## Screening crystals that contain aluminium for their minimum direct gap

Using GLLB-SC in GPAW, we calculate the minimum direct gap of 10 crystals that contain aluminium one by one until a value of 6.393 eV, within 0.200 eV, is found. The geometries entering these calculations come from an earlier relaxation with PBEsol.

Before the search begins, the mean atomic mass is known for all candidates. The values are listed below.

| candidate | structure | mean atomic mass (u) |
|---|---|---|
| AlN | zinc blende | 20.49 |
| Al3GaO6 | R3 | 24.67 |
| AlAgO2 | R-3m | 41.71 |
| Mg2AlTlCl8 | Cmmm | 46.96 |
| Al3GaSb4 | P-4m2 | 79.71 |
| ScAl2BiO6 | I-42m | 40.39 |
| Al8Sb4AsP3 | R3m | 54.42 |
| AlGa6InN8 | P-42m | 42.01 |
| ScAl3N4 | C2/m | 22.74 |
| AlIn2P3 | P3m1 | 58.26 |

For crystals that contain aluminium, earlier results indicate that the minimum direct gap is mostly smaller where the mean atomic mass is higher. The choice of candidates follows this trend. The first candidate is AlGa6InN8. Its minimum direct gap is 2.766 eV. Since the value is too low, we choose AlN, which has a lower mean atomic mass of 20.49 u. The calculation yields 6.360 eV. This crystal therefore meets the target of 6.393 eV within the tolerance, and the search ends after two runs.